The question is at which biaxial strain in the (0001) plane the minimum optical phonon frequency of Ag (hcp) reaches 59.94 cm⁻¹, within 0.40 cm⁻¹. Calculations with PBE in SIESTA answer it. Runs are available only at -3.6, -2.4, -1.2 and 0 %.

A first run is made at 0 %. The result is 66.14 cm⁻¹. Too high a result at the end of the range leaves only one direction open. The first run gave such a result. The next run therefore uses -2.4 %. It yields 60.12 cm⁻¹. This is within the tolerance. The search ends here.